LDA calculations in CP2K, done one candidate at a time, are used to find which of 8 crystals of space group P3m1 that contain sulfur has a formation energy within 0.0090 eV/atom of -0.4318 eV/atom.

The table gives the known mean atomic mass of every candidate.

| candidate | mean atomic mass (u) |
|---|---|
| TiMoSeS3 | 53 |
| Zn2Hg2TeS3 | 94 |
| Al8Te3Se3S2 | 56 |
| AlIn7Te2Se3S3 | 89 |
| Zn6Te2Se3S | 76 |
| Al4TeSeS2 | 47 |
| ZnCdSeS | 72 |
| Ga4Se3S | 68 |

Earlier results for crystals of space group P3m1 that contain sulfur show that those with a higher mean atomic mass mostly have a higher formation energy, and we use this to guide the choice.

Zn6Te2Se3S is the first candidate. Its result is -0.5931 eV/atom. Because the last result is too low, the next choice is AlIn7Te2Se3S3, a crystal with a higher mean atomic mass (89 u). It gives -0.4936 eV/atom. This is too low, so we move to a crystal with a higher mean atomic mass: Zn2Hg2TeS3, with 94 u. It gives -0.4334 eV/atom. This meets the target: Zn2Hg2TeS3 has -0.4334 eV/atom, found in three runs.